**Finding the strain along [010] under uniaxial stress that gives TiAl2Cu (Imm2) a chosen mean nearest-neighbour distance**

Target: a mean nearest-neighbour distance of 2.674 Å ± 0.001 Å for TiAl2Cu (Imm2). Setting varied: strain along [010] under uniaxial stress. Method: PBE, run in VASP. Only the settings 0, +1.5, +3 and +4.5 % are available for runs.

At +4.5 % the first run gives 2.676 Å.

+3 % is chosen next, because the value is too high and stretching a crystal usually moves its atoms apart. It gives 2.674 Å. This lies within the tolerance of the target, so no further run is needed. Total: two runs.